## Screening of crystals of space group Fm-3m that contain oxygen for a target electronic permittivity

Which of 9 crystals of space group Fm-3m that contain oxygen has an electronic permittivity of 6.76, within 0.08, is examined here with PBE in VASP 6.6.1, the electronic permittivity being calculated for one candidate at a time. The following table lists the candidates together with their minimum direct gap, taken from earlier calculations.

\begin{tabular}{lr}
\hline
candidate & minimum direct gap (eV) \\
\hline
Ba2ScNbO6 & 2.73 \\
BaSrTi2O6 & 1.78 \\
Ba2ZrSnO6 & 3.75 \\
BaSrZr2O6 & 3.24 \\
KLaTi2O6 & 1.74 \\
K2NbSbO6 & 2.04 \\
Ba2ZrPbO6 & 1.98 \\
Ca2TiPbO6 & 2.01 \\
BaSrHf2O6 & 3.64 \\
\hline
\end{tabular}

For crystals of space group Fm-3m that contain oxygen, it is known from earlier results that the electronic permittivity is mostly lower where the minimum direct gap is larger. This relation served as a guide in the search.

1. The first candidate is Ba2ScNbO6, for which an electronic permittivity of 5.18 is obtained.
2. The result lies below the target. Accordingly, KLaTi2O6, whose minimum direct gap of 1.74 eV is smaller, is calculated next and gives 6.74.

The candidate meeting the target is KLaTi2O6, with 6.74.